At which thickness of a film with (110) faces does the band gap of MgO (rock salt) reach 5.88 eV, within 0.01 eV? Calculations with GLLB-SC in GPAW answer this. Before these calculations, all structures had been relaxed with PBE. Values are available at 4.5, 10.5, 16.5 and 22.5 Å. Other settings have no entries.

At 4.5 Å, the first run gives 4.70 eV. At the end setting of the first run, the value was too low. So the search can only move one way. 10.5 Å comes next, with a result of 5.75 eV.

This is closer, but not close enough. We go further, to 16.5 Å. The result is 5.85 eV. The last step went the right way but not far enough. The next run is at 22.5 Å, further on. It gives 5.88 eV. This matches the target of 5.88 eV within the tolerance. The search stops after four runs.

The runs are listed here in the order they were made.

```
thickness (Å)  band gap (eV)
4.5                     4.70
10.5                    5.75
16.5                    5.85
22.5                    5.88
```